The shear modulus of crystals of four elements compared with a target value

We look for a crystal with a shear modulus of 29.1 GPa, allowing 2.0 GPa, among 10 crystals of four elements. One candidate at a time is calculated with PET-MAD-S 1.6 in UPET.

The table below lists the mean nearest-neighbour distance of each candidate, taken from earlier calculations.

```
candidate    structure  mean nearest-neighbour distance (Å)
AlGa3Sb2P2        P3m1                               2.4617
LiCuBrCl          P3m1                               2.3798
Ge2Pb2TeSe3         Cm                               2.7282
Hf2Ti2C3N          R3m                               2.2080
Al2InPN2          P3m1                               2.0435
CdHgSeS           P222                               2.5907
Zn4TeSeS2           Pm                               2.3938
Be3Cd4Te6Se        R3m                               2.5684
Al2GaBi2P         Imm2                               2.5112
In6SbAs3P2        P3m1                               2.6162
```

Within crystals of four elements, the shear modulus has mostly been lower where the mean nearest-neighbour distance is larger, according to earlier results. This rule, limited to crystals of four elements, steers the choice of candidates. First calculated is Hf2Ti2C3N, and the result is 176.9 GPa. That is too high, so the next candidate has a larger mean nearest-neighbour distance: Ge2Pb2TeSe3, with 2.7282 Å. It gives 9.9 GPa. A linear estimate from the last two results places the target near a mean nearest-neighbour distance of 2.6684 Å. The closest remaining candidate is In6SbAs3P2, at 2.6162 Å. It gives 25.7 GPa. Joining the last two results by a straight line, the target falls at a mean nearest-neighbour distance of roughly 2.5921 Å. Among those left, CdHgSeS with 2.5907 Å is nearest, and its result is 13.9 GPa. Contrary to the rule of thumb, CdHgSeS takes the value further from the target. Clearly the mean nearest-neighbour distance is not the only factor, and we go on. Since the result lies below the target, we turn to a crystal with a smaller mean nearest-neighbour distance. This is Al2GaBi2P, at 2.5112 Å, and it gives 29.2 GPa. This is close enough to 29.1 GPa, so this crystal is the answer to the search.